From a set of 15 crystals of the CsCl type, a crystal with a bulk modulus of 179.86 GPa, within 8.00 GPa, is to be found by successive PBEsol calculations with the unnamed code.

The mean nearest-neighbour distance of each candidate, as known from earlier calculations, is listed in the following table.

| candidate | mean nearest-neighbour distance (Å) |
|---|---|
| ThP | 3.04 |
| FeCo | 2.43 |
| AuPt | 2.75 |
| YAu | 3.07 |
| LiLu | 3.10 |
| YCu | 2.97 |
| LiAg | 2.69 |
| ZrRu | 2.80 |
| LaCd | 3.35 |
| MnAg | 2.74 |
| LaIn | 3.37 |
| ZrTa | 2.94 |
| LaMg | 3.38 |
| CaLa | 3.65 |
| LiGd | 3.20 |

For crystals of the CsCl type, it is known from earlier results that the bulk modulus is mostly lower where the mean nearest-neighbour distance is larger. This relation is applied when candidates are chosen. LaMg is calculated first and gives 36.63 GPa. As the result is too low, LiAg is calculated next, its mean nearest-neighbour distance of 2.69 Å being smaller. It yields 49.54 GPa. The result lies below the target, and the next candidate is therefore FeCo, whose mean nearest-neighbour distance is smaller at 2.43 Å. A value of 218.19 GPa is obtained. The wanted crystal could not be located among the candidates examined. It is inferred from the results and the governing rule that its mean nearest-neighbour distance lies between 2.43 Å and 2.69 Å, a range in which no untried candidate is found. Across the three runs performed, the closest value, 218.19 GPa, was computed for FeCo.